We look for the pressure that gives ZrN (rock salt) a density of 7.37 g/cm³, within 0.01 g/cm³, using r2SCAN calculations in the unnamed code. The settings that can be run are 0, 2.5, 5, 7.5 and 10 GPa, and nothing in between.

The first run, at 0 GPa, gives 7.25 g/cm³. So far the result is too low, and it is known that pressure raises the density. The search therefore continues with 2.5 GPa and obtains 7.31 g/cm³.

Taking a straight line through the last two points, the target falls at about 5.0 GPa. Running at the nearest setting, 5 GPa, gives 7.38 g/cm³. With this, the result is within the tolerance and we stop after three runs.